The target is a mean nearest-neighbour distance of 2.739 Å for W5Mo3 (P2), with a tolerance of 0.002 Å. The setting to be varied is the shear strain between [001] and [010]. All runs use r2SCAN in VASP 6.6.1. The choice of setting is limited. A run can be made at 0, +1.12, +2.25 and +3.38 % only.

A first calculation at +3.38 % yields 2.700 Å. The value from the first run is too low. That run used the outermost setting, so nothing lies further in that direction. We therefore turn to +2.25 %, and obtain 2.714 Å. A linear estimate from the last two results points to about +0.2 %. We take the closest setting, 0 %, and obtain 2.739 Å. That value falls within the tolerance, and the search stops here.